The aim is a crystal among 10 crystals that contain titanium whose Fermi velocity is 3.488 ×10⁵ m/s, within 0.070 ×10⁵ m/s. The Fermi velocity is obtained with PW91 in SIESTA 5.4.2 for one candidate after another. All calculations use crystal structures relaxed previously with PBEsol. The table lists the known mean atomic mass of every candidate.

| candidate | structure | mean atomic mass (u) |
|---|---|---|
| Ti2CN | R-3m | 30.4 |
| TiSi2 | I4/mmm | 34.7 |
| TiVSi | half-Heusler | 42.3 |
| TiCoAg2 | P4mm | 80.6 |
| TiSi2 | fluorite | 34.7 |
| TiWN2 | P-6m2 | 64.9 |
| TiCoCu2 | P4mm | 58.5 |
| Ti2RhRu | P4/mmm | 74.9 |
| TiNi | CsCl type | 53.3 |
| TiCo2Cu | P3m1 | 57.3 |

The choice among crystals that contain titanium is guided by earlier results. Within crystals that contain titanium, a higher mean atomic mass mostly comes with a lower Fermi velocity. The first candidate is TiSi2 (fluorite), with a Fermi velocity of 3.591 ×10⁵ m/s. The result exceeds the target. TiVSi, whose mean atomic mass is higher at 42.3 u, follows and gives 3.498 ×10⁵ m/s. The crystal matches the target of 3.488 ×10⁵ m/s. The search ends after two runs.